This search asks which of 11 films that contain nickel reaches a work function of 5.100 eV, with a tolerance of 0.040 eV. The calculations use r2SCAN in VASP and treat the candidates one by one.

The table below lists the mean nearest-neighbour distance of all candidates, taken from calculations done earlier.

```json
[
  {"candidate": "InNi(110)", "crystal structure": "CsCl type", "film": "11.0 Å", "mean nearest-neighbour distance (Å)": 2.652},
  {"candidate": "NiCuSb2(10-10)", "crystal structure": "P-3m1", "film": "14.0 Å", "mean nearest-neighbour distance (Å)": 2.541},
  {"candidate": "ZrAlNi(10-10)", "crystal structure": "P-62m", "film": "11.8 Å", "mean nearest-neighbour distance (Å)": 2.537},
  {"candidate": "NiP2(001)", "crystal structure": "C2/c", "film": "14.5 Å", "mean nearest-neighbour distance (Å)": 2.180},
  {"candidate": "CoNiPdSi6(100)", "crystal structure": "Imm2", "film": "7.7 Å", "mean nearest-neighbour distance (Å)": 2.328},
  {"candidate": "NiRuMo(001)", "crystal structure": "C2/m", "film": "6.0 Å", "mean nearest-neighbour distance (Å)": 2.396},
  {"candidate": "Ni3Sn4(110)", "crystal structure": "C2/m", "film": "3.8 Å", "mean nearest-neighbour distance (Å)": 2.528},
  {"candidate": "KNi2Sb2P2(100)", "crystal structure": "Immm", "film": "15.7 Å", "mean nearest-neighbour distance (Å)": 2.439},
  {"candidate": "NiGe(010)", "crystal structure": "Pnma", "film": "3.4 Å", "mean nearest-neighbour distance (Å)": 2.346},
  {"candidate": "HfNi2Si(001)", "crystal structure": "Pmma", "film": "6.0 Å", "mean nearest-neighbour distance (Å)": 2.392},
  {"candidate": "NiAg2Sn(100)", "crystal structure": "P4/nmm", "film": "4.2 Å", "mean nearest-neighbour distance (Å)": 2.626}
]
```

To choose among the candidates, we rely on earlier results for films that contain nickel. In those, a larger mean nearest-neighbour distance has mostly been accompanied by a smaller work function.

To get started, we calculate NiCuSb2(10-10) and obtain 4.585 eV. That falls short of the target, so we move to a smaller mean nearest-neighbour distance and calculate HfNi2Si(001) (2.392 Å). The result is 4.210 eV. With HfNi2Si(001), the value went the wrong way, so the mean nearest-neighbour distance cannot be the only thing that counts. The search goes on. To bring the value up toward the target, we pick a crystal with a smaller mean nearest-neighbour distance, namely NiP2(001) with 2.180 Å. It yields 5.096 eV. This crystal therefore meets the target of 5.100 eV within the tolerance, and the search stops after three runs.